Finding the biaxial strain in the (0001) plane at which Ge3N4 (P6_3/m) reaches a target mean nearest-neighbour distance

To find the biaxial strain in the (0001) plane that gives Ge3N4 (P6_3/m) a mean nearest-neighbour distance of 1.8539 Å (within 0.0010 Å), I ran a series of PBE calculations in the unnamed code. Runs can be set up at -1, 0, +1 and +2 %, but not at any setting other than these.

A first run at -1 % comes out at 1.8445 Å. Here it helps to recall that stretching a crystal usually moves its atoms apart. The value is currently too low, so the next run uses +1 % and gives 1.8614 Å. Fitting a straight line to the last two runs gives roughly +0.1 %. Taking the nearest available setting, 0 %, the result is 1.8538 Å. That is within the tolerance, so 0 % is the answer, with a value of 1.8538 Å. The search took three runs.

The full list of runs, in the order they were carried out, is below.

| strain (%) | mean nearest-neighbour distance (Å) |
|---|---|
| -1 | 1.8445 |
| 1 | 1.8614 |
| 0 | 1.8538 |